Task: find the biaxial strain in its plane at which the ionisation energy of NiCl2 (single layer) reaches 6.496 eV, within 0.010 eV. Calculations with PBEsol in GPAW answer this. At -1.2, 0, +1.2 and +2.4 % a run is possible, and at no other setting.

The first run, at 0 %, gives 6.330 eV.
The value falls short of the target. To find the direction, a second run is made at +1.2 %. Result: 6.410 eV.
A straight line through the last two runs reaches the target near +2.5 %. The nearest available setting is +2.4 %, which gives 6.489 eV.
That is within the tolerance of the target, so the search ends.

The table gives every run, in order of execution.

| strain (%) | ionisation energy (eV) |
|---|---|
| 0 | 6.330 |
| 1.2 | 6.410 |
| 2.4 | 6.489 |